Searching crystals that contain titanium for a target volume per atom

We search 13 crystals that contain titanium for a volume per atom of 10.3 Å³ within 0.2 Å³, running MACE-MPA-0 in MACE for one candidate after another. The candidates and their known mean atomic masses are listed here.

```
candidate,mean atomic mass (u)
ZrHf2TiO2 (C2/m),88
TiMo5 (P2/m),88
BaSrTi2O6 (I4mm),42
Li8TiO6 (R-3),13
Sr2HfTiO6 (P4/mmm),50
HfTiMoO6 (Imm2),46
TiO2 (I4_1/amd),27
Li2TiSiO5 (P4/nmm),19
TiAlMoC (P6_3mc),46
TiSn (P6_3mc),83
Ti4In2BO (P-3m1),56
Ti2CoAuGe2 (Pmn2_1),83
TiFe2O5 (Cmcm),30
```

In earlier results for crystals that contain titanium, the volume per atom is mostly larger where the mean atomic mass is higher. The search relies on this within these crystals.

1. For Ti2CoAuGe2, the first candidate, the calculated volume per atom is 15.4 Å³.
2. That is too high, so a crystal with a lower mean atomic mass comes next: HfTiMoO6, with a mean atomic mass of 46 u. It gives 10.4 Å³.

With this result, the sought crystal is found and the search is complete.